Problem: which of 15 crystals that contain magnesium has an elastic constant C11 of 271.4 GPa, within 10.0 GPa? The elastic constant C11 is calculated for one candidate at a time with MACE-MPA-0+D3(BJ) in MACE.

For each candidate, the formation energy from earlier calculations is listed here.

| candidate | structure | formation energy (eV/atom) |
|---|---|---|
| MgHfO3 | R32 | -3.40 |
| MgZnCd2S4 | P3m1 | -0.91 |
| Mg3ZnSi2Sn2O12 | R3 | -2.47 |
| Mg4HfSiO8 | F-43m | -3.07 |
| Mg3H4O5 | P-3m1 | -2.11 |
| MgZn3CdSe5 | R3m | -0.76 |
| CaMgPBr | R3m | -1.42 |
| LiMg2AlSe4 | I-42m | -1.18 |
| Mg3ZnSe4 | P3m1 | -1.10 |
| MgSiO3 | R32 | -2.87 |
| MgBeHg2S4 | P3m1 | -0.65 |
| MgSc4ZnO8 | F-43m | -3.31 |
| Mg2Hg4Te3Se3 | P3m1 | -0.42 |
| CaMgPCl | R3m | -1.50 |
| MgZnSe2 | P3m1 | -0.96 |

Since earlier results for crystals that contain magnesium show that a higher formation energy mostly comes with a lower elastic constant C11, the formation energy serves as a guide.

The first candidate is CaMgPCl, whose elastic constant C11 comes out as 89.8 GPa. Too low, then. Next is MgHfO3, whose formation energy of -3.40 eV/atom is lower, and it yields 269.3 GPa. Here we have found the crystal in question, and no further run is needed.